Here we look for a crystal with an estimated Vickers hardness of 3.79 GPa, within 0.10 GPa, among 14 crystals that contain tin. One candidate at a time is calculated with GFN1-xTB using tblite 0.8.0.

The table below collects the bulk modulus for all candidates, known from earlier calculations.

\begin{tabular}{lrr}
\hline
candidate & structure & bulk modulus (GPa) \\
\hline
Si6GeSn5 & Cm & 71 \\
Si7Ge4Sn3 & Cm & 75 \\
Si9GeSn6 & R3m & 60 \\
SiGeSn2 & Imm2 & 65 \\
Si7GeSn2 & R3m & 71 \\
SiGe4Sn5 & Cm & 65 \\
Si3GeSn4 & Cm & 61 \\
SiGe3Sn2 & P3m1 & 64 \\
Si4Ge5Sn & I-4 & 76 \\
Si7SnC8 & Pm & 198 \\
Si8Ge3Sn & Cm & 78 \\
Ge4Sn & R3m & 66 \\
SiGe4Sn3 & P-43m & 69 \\
Si5Ge6Sn & Pmm2 & 75 \\
\hline
\end{tabular}

What do earlier results for crystals that contain tin tell us? Mostly, a higher bulk modulus goes together with a higher estimated Vickers hardness, and we will let this guide the choice. As a first try, SiGe3Sn2 gives 2.72 GPa. Because the result is too low, we choose Si7Ge4Sn3, whose bulk modulus of 75 GPa is higher. Its result is 5.05 GPa. Next, we draw a straight line through the last two results. It meets the target near a bulk modulus of 69 GPa, so we take SiGe4Sn3, the closest remaining candidate at 69 GPa, and get 3.65 GPa. This is too low, so a crystal with a higher bulk modulus is taken next: Si6GeSn5, with 71 GPa. It gives 3.85 GPa. That does it: Si6GeSn5 gives 3.85 GPa, within range of 3.79 GPa, after four runs.